Using LDA in GPAW, we calculate the minimum direct gap of 11 crystals of three elements one at a time until one comes to 2.56 eV, within 0.10 eV. The geometries were not relaxed in this step, but earlier with PBEsol.

Each candidate comes with a known mean atomic mass, as listed below.

```
candidate	structure	mean atomic mass (u)
ZnCN2	I-42d	26
CsHgBr3	P6_3mc	115
BaMoSe4	I4_1/a	92
AlGa2N3	Cmc2_1	35
Be4TeO7	F-43m	23
HfWO5	I4mm	63
ZnBe2H6	C222	10
ZrTiO4	I4_1/a	34
Al3GaO6	Cm	25
MgWO4	P2/c	45
PbZrO3	P4mm	69
```

Earlier results for crystals of three elements show that those with a higher mean atomic mass mostly have a smaller minimum direct gap, and we use this to guide the choice.

Starting with ZnBe2H6, we get 5.29 eV.

The value is too high. PbZrO3 has a higher mean atomic mass, namely 69 u, so it comes next, giving 2.54 eV.

The value agrees with the target within the tolerance, and the search is complete after two runs.